# Search among crystals of space group P2/m for a given formation energy

Out of 15 crystals of space group P2/m, I want one whose formation energy comes to −0.912 eV/atom within 0.080 eV/atom. The calculations use PBEsol in Quantum ESPRESSO 7.5, and I do them for one candidate at a time.

The table below gives the known mean atomic mass of each candidate.

| candidate | mean atomic mass (u) |
|---|---|
| ZrTaTe2Se2 | 114 |
| LaScO3 | 46 |
| Cu3AuSn4 | 108 |
| AlGaCu2O4 | 36 |
| HfTiRu2O8 | 46 |
| CaZrCd4Sb4 | 107 |
| VFeB8 | 19 |
| CrCoSb4 | 100 |
| FeNiPtIr | 125 |
| Ti2NbVS8 | 41 |
| YSc4GaN6 | 35 |
| Y2GaInN4 | 52 |
| TiNi2RuSi8 | 41 |
| TaNbMo2 | 116 |
| Mo2AsPO | 63 |

Among crystals of space group P2/m, a higher mean atomic mass has mostly gone with a higher formation energy in earlier results, so I chose the next candidate on that basis.

For FeNiPtIr, the first candidate, I get −0.041 eV/atom. Since the result is above the target, I picked a crystal with a lower mean atomic mass: CrCoSb4, at 100 u. It gives −0.030 eV/atom. The result for CrCoSb4 moved away from the target, against the rule of thumb, so mean atomic mass is not the only factor. I continue the search. Since the result is above the target, I picked a crystal with a lower mean atomic mass: Mo2AsPO, at 63 u. It gives −0.543 eV/atom. The straight line through the last two results meets the target near a mean atomic mass of 36 u, so I ran AlGaCu2O4, whose mean atomic mass of 36 u is the closest left. It gives −1.743 eV/atom. Linear estimate from the last two results: a mean atomic mass of about 55 u. Nearest remaining candidate: Y2GaInN4, with 52 u. Result: −0.883 eV/atom. That settles it: Y2GaInN4 gives −0.883 eV/atom, which meets the target. Total: five runs.